Finding a crystal with a given Debye temperature among crystals that contain lithium

The aim is to find which of 10 crystals that contain lithium has a Debye temperature of 591 K, within 10 K. The Debye temperature is calculated with PET-OMat-S in UPET 0.3.1, one candidate at a time.

The table below gives the mean nearest-neighbour distance of each candidate, taken from earlier calculations.

```
candidate      structure  mean nearest-neighbour distance (Å)
LiLaCdP2            Pmmm                                 2.65
LiMgPd2          Heusler                                 2.68
Li2AlGaTe2Se2         P1                                 2.53
Li4Se3S             P3m1                                 2.54
NaLi2LaP2          P-3m1                                 2.69
LiSnTeSe             R3m                                 2.87
Li3Co2NiO6          C2/m                                 1.96
Li6CS              P-6m2                                 2.16
LiInCdNi           F-43m                                 2.76
Li8NbO6              R-3                                 1.94
```

Among crystals that contain lithium, a larger mean nearest-neighbour distance has mostly gone together with a lower Debye temperature in earlier results, and the search uses this as a guide.

For LiMgPd2, the first candidate, the result is 308 K.

To raise the value toward the target, we move to a smaller mean nearest-neighbour distance with Li3Co2NiO6, whose mean nearest-neighbour distance is 1.96 Å. Its result is 589 K.

That value is close enough to the target of 591 K, so this crystal is the one sought.